Which share of Sn replaced by Zr gives the wanted lattice parameter c for SnO2 (P4_2/nmc)

The question was which share of Sn replaced by Zr brings the lattice parameter c of SnO2 (P4_2/nmc) to 5.402 Å, give or take 0.008 Å. I answered it with r2SCAN runs in the unnamed code. The calculations can only be done at 0, 25, 50, 75 and 100 %, so those are the values to pick from.

I began with a run at 75 %. It came out at 5.271 Å. The value was too low. With one point I didn't know the direction, so I tried 100 %. That gave 5.228 Å. The last step moved away from the target. Next was 50 %, in the other direction. That gave 5.313 Å.

Right direction, not far enough. I moved on to 0 %, and got 5.429 Å. The target sits between what 0 % and 50 % gave. A run at 25 %, between them, gave 5.387 Å. Between 0 % and 25 % there is no other setting. The target of 5.402 Å is between their results, yet neither is within the tolerance. So I stop here. The closest is 25 %, at 5.387 Å. Interpolating gives about 16 %.